Which of these 12 crystals that contain sulfur has an electron–phonon coupling constant of 0.56, within 0.03? We find out by calculating one candidate after another with PBEsol in the unnamed code.

Here is the Drude plasma energy of each candidate, known from earlier calculations:

\begin{tabular}{lrr}
\hline
candidate & structure & Drude plasma energy (eV) \\
\hline
Hf2S & P6\_3/mmc & 3.158 \\
LaS & rock salt & 5.861 \\
Lu3Sb2S & P-3m1 & 3.568 \\
ZrS & P4/nmm & 6.326 \\
NbVCS & R3m & 4.038 \\
Y3Sb2S & P-3m1 & 3.345 \\
NbS & WC type & 6.254 \\
Sc2AsS & R-3m & 4.956 \\
VS & WC type & 4.726 \\
TiS & NiAs type & 3.367 \\
TiS & P4/nmm & 5.232 \\
LiTiS2 & P-3m1 & 3.901 \\
\hline
\end{tabular}

The choice is guided by earlier results for crystals that contain sulfur, in which a higher Drude plasma energy mostly meant a larger electron–phonon coupling constant.

First candidate: Lu3Sb2S. Its electron–phonon coupling constant comes out at 0.33. The value falls short. A higher Drude plasma energy should help, so NbVCS, at 4.038 eV. It gives 0.38. A straight line through the last two results puts the target at a Drude plasma energy of about 5.730 eV. Of the candidates left, LaS comes nearest, at 5.861 eV, and gives 0.36. LaS went the wrong way, against the rule of thumb. The Drude plasma energy does not decide everything. We continue. Since that is too low, we pick a crystal with a higher Drude plasma energy, namely ZrS at 6.326 eV. It gives 1.44. A linear estimate puts the required Drude plasma energy at about 5.947 eV. Among the remaining crystals NbS, at 6.254 eV, is nearest. Its result is 0.55. So NbS is the answer, with 0.55. We needed five runs.